At what pressure is the lattice parameter b of TaNb3Bi4 (Pmm2) equal to 3.833 Å, within 0.002 Å? PBE calculations in GPAW give the answer. Runs are possible only at the following settings: 0, 1.5, 3 and 6 GPa.

The search starts at 6 GPa, with a result of 3.807 Å. So far the result is too low. Because pressure usually shortens the lattice parameters, the search moves to 3 GPa, which gives 3.828 Å. The step helped but not enough. Going further, to 1.5 GPa, gives 3.840 Å. No setting meets the target. 1.5 GPa and 3 GPa are neighbours, and the target lies between their results, but neither is within the tolerance. The closest is 3 GPa, with 3.828 Å. A straight line between the two results reaches 3.833 Å at about 2.4 GPa.